We look for the biaxial strain in the (0001) plane at which the volume per atom of Al3InAs4 (R3m) reaches 24.556 Å³ within 0.050 Å³, and answer this with SevenNet-l3i5 calculations in SevenNet. Only the settings -1.6, -0.8, 0, +0.8 and +1.6 % are open to calculation.

At +1.6 %, the first run yields 25.658 Å³. The current result is too high. It is known that stretching a crystal usually gives it more volume. The search accordingly steps to 0 %, where the value becomes 25.120 Å³. From a linear estimate through the last two runs, the target lies at about −1.68 %. The closest setting we can use is −1.6 %, which gives 24.589 Å³. With this value inside the tolerance, no further run is needed.

The runs described so far appear in the following table in the order of their completion.

| strain (%) | volume per atom (Å³) |
|---|---|
| 1.6 | 25.658 |
| 0 | 25.120 |
| −1.6 | 24.589 |